This search varies the biaxial strain in the (0001) plane for Ni3Se2 (R32). The target mean nearest-neighbour distance is 2.307 Å, within 0.002 Å. Each run is a calculation with PBEsol in GPAW 26.7.0. Runs are possible only at -1.5, -1, -0.5 and 0 %.

Start at -1 %. The run gives 2.318 Å. The value so far is too high. Since stretching a crystal usually moves its atoms apart, the next setting is -1.5 %. It gives 2.308 Å. This is close enough. The search stops.